### Screening films that contain indium for a chosen ionisation energy

Among 12 films that contain indium, one with an ionisation energy of 4.78 eV is sought. The tolerance is 0.08 eV. Candidates are calculated one after another with PBE in VASP 6.6.1.

Previous calculations provide the band gap of all candidates. The table below lists them.

| candidate | crystal structure | film | band gap (eV) |
|---|---|---|---|
| ScAlInN3(11-20) | P3m1 | 9.4 Å | 0.368 |
| GaInSe3(11-20) | R3c | 6.8 Å | 0.730 |
| InTe(101) | I4/mcm | 8.3 Å | 0.536 |
| GaInO3(001) | C2/m | 11.9 Å | 0.484 |
| In3SbAsP(11-20) | P3m1 | 8.9 Å | 0.819 |
| AlIn4As2P3(11-20) | R3m | 4.2 Å | 1.805 |
| AlInCu2O4(10-10) | P-3m1 | 13.5 Å | 0.350 |
| InAlN2(11-20) | R3m | 5.0 Å | 0.442 |
| In2O3(0001) | – | 10 Å, In at the surface | 1.356 |
| GaInS3(10-10) | R32 | 5.6 Å | 1.941 |
| GaIn5P6(10-10) | P31m | 18.7 Å | 0.977 |
| AlInSbAs(11-20) | P3m1 | 19.7 Å | 0.407 |

The choice of candidates is guided by earlier results. For films that contain indium, those with a larger band gap mostly have a higher ionisation energy. The search starts with InAlN2(11-20). The result is 4.88 eV. This result is too high. A crystal with a smaller band gap is therefore next. This is ScAlInN3(11-20), with a band gap of 0.368 eV. It gives 4.50 eV. The result is too low. So the search turns to a larger band gap. The choice is AlInSbAs(11-20), at 0.407 eV. Its result is 4.78 eV. The tolerance is met. The search ends after three runs.